Search among crystals that contain germanium for a given band gap

We screen 13 crystals that contain germanium for a band gap of 3.61 eV, within 0.10 eV, calculating one candidate after another with revPBE+D3(BJ) in CP2K 2026.2. For all candidates, the mean atomic mass is known beforehand:

```
candidate,mean atomic mass (u)
Ge11Sn5 (P3m1),87.0
GeSnO4 (I-4m2),42.6
In2Ge2O7 (Fd-3m),44.3
GeO2 (Ima2),34.9
Si3Ge2SnC2 (P3m1),46.5
SiGeSn2O8 (P2/m),38.8
GePb4C3 (P-4m2),117.2
CaSi2Ge2 (P-3m1),48.3
Ge2CO2 (I-4m2),37.9
GeSn3C2 (P3m1),75.5
Zn2GeP2Cl2 (C2),48.0
KAlGeO4 (P6_3),29.0
Ge2N2O (Cmc2_1),37.9
```

Among crystals that contain germanium, a higher mean atomic mass has mostly gone with a smaller band gap in earlier results. The search uses this as a guide.

The first candidate is GePb4C3, with a band gap of 0.00 eV.

To raise the result, Zn2GeP2Cl2 is chosen for its lower mean atomic mass of 48.0 u. It gives 0.42 eV.

Since the value falls short of the target, KAlGeO4 follows, with a lower mean atomic mass (29.0 u) and a result of 3.93 eV.

Linear estimation from the last two results suggests a mean atomic mass near 30.7 u. Among the remaining crystals, GeO2 with 34.9 u is closest and gives 3.59 eV.

The result meets the target of 3.61 eV within tolerance, and the search ends with this crystal after four runs.